The question is at which biaxial strain in the (0001) plane the density of Ba3C (P6_3/mcm) reaches 3.728 g/cm³, within 0.007 g/cm³. Calculations with PET-OMat-S in UPET 0.3.1 answer it. Runs are available only at -1, -0.5, 0, +0.5 and +1 %.

At 0 %, the first run gives 3.697 g/cm³.

The result so far is too low. Since stretching a crystal usually lowers its density, the next setting is −1 %. It gives 3.768 g/cm³.

By a linear estimate from the last two runs, the target lies at about −0.44 %. The next run is at −0.5 %, the closest setting. It gives 3.728 g/cm³.

The result is close enough to the target. The search took three runs.